### Searching crystals of space group Pm-3m for a target longitudinal speed of sound

The search is for a crystal among 13 crystals of space group Pm-3m whose longitudinal speed of sound is 3.874 km/s, within 0.100 km/s. Candidates are calculated one at a time with PET-OMAD-S in UPET. Previous calculations provide the mean nearest-neighbour distance for all candidates.

```
candidate  mean nearest-neighbour distance (Å)
K3AgCl4                                 3.0077
Cd8CuPt3                                2.7000
Lu3TiH8                                 2.0034
CsK3Br4                                 3.3861
CsK3Cl4                                 3.2357
CsK3F4                                  2.7672
La4PTe3                                 3.1465
ZnCd3Te4                                2.9634
Na8SO3                                  2.4892
Sc4Sb3P                                 2.8422
CsRb3Br4                                3.4739
HgPb3F8                                 2.4640
LaSc3As4                                2.8225
```

Since earlier results for crystals of space group Pm-3m mostly pair a larger mean nearest-neighbour distance with a lower longitudinal speed of sound, the candidates are chosen accordingly.

First, CsK3Cl4 is calculated. Its longitudinal speed of sound comes out as 3.487 km/s. This is too low, so a crystal with a smaller mean nearest-neighbour distance comes next: K3AgCl4, with a mean nearest-neighbour distance of 3.0077 Å. It gives 3.857 km/s. The value matches 3.874 km/s within the tolerance, so this is the crystal sought.